At which biaxial strain in the (110) plane does the volume per atom of LaRhGe3 (I4mm) reach 19.331 Å³, within 0.060 Å³? Calculations with r2SCAN in VASP 6.6.1 answer this. Results can be obtained at -3, -1.5, 0, +1.5 and +3 % only.

The search starts at 0 %. The result is 19.834 Å³. So far the value is too high. It is known that stretching a crystal usually gives it more volume. This points to -3 % as the next setting. The result is 19.204 Å³. The target is bracketed by the runs at -3 % and 0 %. A run in between, at -1.5 %, gives 19.504 Å³. The search ends without a match. Between the neighbouring settings -3 % and -1.5 %, the results bracket 19.331 Å³. Neither is close enough. The best is -3 %, with 19.204 Å³. A straight line puts the target at about -2.4 %.